### Finding the isotropic strain that gives Ag (fcc) the pressure we want

Suppose we want the pressure of Ag (fcc) to be −7.1 GPa, give or take 0.3 GPa. What isotropic strain is needed? Calculations with r2SCAN, using the unnamed code, will tell us. You cannot pick any setting you like, though. A run can be carried out at +0.5, +1, +1.5, +2, +2.5 and +3 % only.

Starting at +2 %, we obtain −5.2 GPa.

At the moment the value is too high. It helps to recall that compressing the lattice raises the pressure. Following this, we choose +3 %, and the result is −7.1 GPa. This is within the tolerance, so the search ends here.